The question now is which of 9 crystals that contain gallium has a shear modulus of 17 GPa, to within 2 GPa. I calculate the shear modulus with SevenNet-l3i5 in SevenNet, one candidate at a time. Earlier calculations give me the formation energy for each candidate, as follows.

| candidate | formation energy (eV/atom) |
|---|---|
| MgGaIn2 (I-4m2) | -0.0177 |
| NbGaO4 (P2_1/c) | -2.0410 |
| AlGaSbP (R3m) | -0.2363 |
| AlGaAg2O4 (P-3m1) | -1.5892 |
| Sc2AlGaIn2N6 (Cm) | -0.8242 |
| Mg4GaCuO6 (P2/m) | -2.1038 |
| Nb3Ga2W3 (R32) | -0.1362 |
| Al2Ga2InSbAs4 (Cm) | -0.3224 |
| AlGa2InSe6 (Cm) | -0.5642 |

For crystals that contain gallium, I know from earlier results that the shear modulus mostly falls as the formation energy rises. Where I need a lower shear modulus, I pick a candidate whose formation energy is higher.

1. To begin, I calculate NbGaO4 and obtain a shear modulus of 84 GPa.
2. Too high, then. I move to Nb3Ga2W3, whose formation energy is higher at -0.1362 eV/atom, and get 66 GPa.
3. Since the value lies above the target, I choose a crystal with a higher formation energy. This is MgGaIn2 (-0.0177 eV/atom), which gives 2 GPa.

Let me sum up where the search stands after three runs. Judging by the results and the rule I followed, the formation energy I need lies between -0.1362 eV/atom and -0.0177 eV/atom. No candidate left untried has a formation energy in that window. The best I found was 2 GPa, for MgGaIn2.